The task is to find the biaxial strain in the (010) plane at which the mean nearest-neighbour distance of Ca2Ga3Ag3 (Pm) reaches 2.8764 Å, to within 0.0010 Å. Calculations with PET-OMat-S in UPET 0.3.1 are used to answer it. For this study, calculations are possible at -3, -1.5, 0, +1.5 and +3 % and at no other setting.

Starting at 0 %, the value obtained is 2.8713 Å. The value so far is too low. Since stretching a crystal usually moves its atoms apart, the next setting is +1.5 %, on the side this indicates. It gives 2.8734 Å.

A straight line through the last two runs suggests +3.6 %. The nearest setting that can be used is +3 %, giving 2.8762 Å. This meets the target of 2.8764 Å within tolerance. The search is complete after three runs.